### Finding the biaxial strain in the (001) plane at which Na2S (antifluorite) reaches a target mean nearest-neighbour distance

At which biaxial strain in the (001) plane does the mean nearest-neighbour distance of Na2S (antifluorite) come to 2.8335 Å, within 0.0020 Å? This was determined from PET-OMat-S calculations in UPET 0.3.1. Within this study, runs can be made at -1.6, -0.8, 0, +0.8 and +1.6 % and at no other setting.

Starting from 0 %, we obtain 2.8440 Å. At this stage the result was too high. It is known that stretching a crystal usually moves its atoms apart, so -1.6 % was chosen next, giving 2.8243 Å. The linear estimate from the last two runs is about -0.85 %. Choosing the nearest setting, -0.8 %, gives 2.8345 Å. This lies within the tolerance, and the search for 2.8335 Å ended after three runs.

In the following table, the runs are collected in the order in which they were carried out.

| strain (%) | mean nearest-neighbour distance (Å) |
|---|---|
| 0 | 2.8440 |
| -1.6 | 2.8243 |
| -0.8 | 2.8345 |